The strain along [100] under uniaxial stress is adjusted until the volume per atom of Co3Ni2Si10 (Immm) lies within 0.010 Å³ of 12.891 Å³. Each run uses PBE as implemented in VASP. Each calculation must use one of the settings -1.2, 0, +1.2 and +2.4 %. Settings outside this list are not available.

A first calculation is made at 0 %. It yields 12.951 Å³. The value obtained so far was too high. It is known that stretching a crystal usually gives it more volume. The next run therefore used −1.2 %, on the side this points to. It gave 12.887 Å³. The target was 12.891 Å³, and this result lies within the tolerance. The search therefore ends.